### Ta3N5 (Cmcm) and its in-plane stress: a scan of biaxial strain in the (001) plane

To find the biaxial strain in the (001) plane giving Ta3N5 (Cmcm) an in-plane stress of -8.30 GPa (tolerance 0.80 GPa), a series of PBE calculations was carried out in VASP. Results can only be obtained for -1.6, -0.8, +0.8 and +1.6 %.

At +0.8 %, the first calculation gives 3.83 GPa. At this stage the result is too high. It is known that more stretching needs more tensile stress, so the search moved to -0.8 %, which gave -3.98 GPa.

On a linear estimate from the two latest runs, the target lies near -1.69 %. The nearest setting is -1.6 %, giving -8.10 GPa. The result is within the tolerance, and no further runs are needed.